Locating a crystal with a chosen transverse speed of sound among crystals of space group Amm2

Among 11 crystals of space group Amm2, we seek one whose transverse speed of sound equals 2.734 km/s within 0.080 km/s. The transverse speed of sound is computed with PET-OMat-S in UPET 0.3.1, for a single candidate per run. The table below lists the mean nearest-neighbour distance of each candidate, known from earlier calculations.

| candidate | mean nearest-neighbour distance (Å) |
|---|---|
| LaNbCoAu | 2.662 |
| Al4SbAs3 | 2.510 |
| CoNiB2 | 1.945 |
| MgSn3O4 | 2.114 |
| Co2Ni4P3 | 2.221 |
| Mg6AuSb | 2.894 |
| Zr2TiMoN2 | 2.134 |
| Fe2CoNiPd2 | 2.570 |
| GaCuAg5Sn | 2.878 |
| Li4P3C2N | 1.802 |
| GaInB6Sb8 | 2.357 |

Among crystals of space group Amm2, a larger mean nearest-neighbour distance mostly goes with a lower transverse speed of sound, as earlier results show. We use this to choose which candidate to calculate.

The first candidate is CoNiB2. Its transverse speed of sound comes out as 4.078 km/s. That is too high, so a crystal with a larger mean nearest-neighbour distance is next: Al4SbAs3, with a mean nearest-neighbour distance of 2.510 Å. It gives 3.078 km/s. Linear estimate from the last two points: a mean nearest-neighbour distance of about 2.704 Å. The closest remaining candidate is LaNbCoAu, at 2.662 Å, and it yields 1.601 km/s. A straight line through the two latest points gives a mean nearest-neighbour distance of about 2.545 Å. The nearest candidate left is Fe2CoNiPd2 (2.570 Å), which gives 2.774 km/s. Hence this crystal is the one we set out to find, and the search ends.